A target volume per atom of 9.10 Å³ for ZnGeB4 (Pmmm), within 0.03 Å³, is approached by varying the pressure, with each run computed using PBEsol in VASP. Only the settings 0, 3, 6 and 9 GPa were accessible to the calculations.

The search is started at 0 GPa, where 9.49 Å³ is obtained.

3 GPa was tried next, because the value so far was too high and pressure lowers the volume per atom. It gave 9.29 Å³.

The target is estimated at roughly 5.8 GPa by a straight line through the last two points. The calculation is performed at the nearest available setting, 6 GPa, giving 9.12 Å³.

This result is within the tolerance, so the search was concluded.

The following table gives all runs described above, in the sequence in which they were carried out.

| pressure (GPa) | volume per atom (Å³) |
|---|---|
| 0 | 9.49 |
| 3 | 9.29 |
| 6 | 9.12 |